Which biaxial strain in the (0001) plane gives Al2AsP (R3m) the density we want?

For Al2AsP (R3m), which biaxial strain in the (0001) plane gives a density of 3.179 g/cm³, within 0.010 g/cm³? I find out by running PBEsol calculations in ABINIT. Runs are available at -2.4, -1.2, 0, +1.2 and +2.4 % and at no other setting.

My first run, at 0 %, gives 3.063 g/cm³. With the value too low, I look at what we know: stretching a crystal usually lowers its density. This points me to -2.4 %, and that run gives 3.172 g/cm³. Close enough: the search finishes here, after two runs in total.